The aim here is to find the pressure at which Pb5Te2SeS2 (I4mm) attains a density of 7.921 g/cm³, to within 0.020 g/cm³. The answer comes from calculations with PET-MAD-S 1.6, run in UPET 0.3.1. Calculations are available only at the following settings: 0, 0.5, 1, 1.5 and 2 GPa.

A first calculation at 0 GPa yields 7.612 g/cm³.

It is well established that pressure raises the density. As the current result was too low, the setting 1 GPa was the sensible next choice, and it returned 7.828 g/cm³.

A straight line through the previous two results meets the target at approximately 1.43 GPa. Running at the nearest available setting, 1.5 GPa, gives 7.931 g/cm³.

That meets the target: at 1.5 GPa, the value is 7.931 g/cm³, and the search ends after three runs.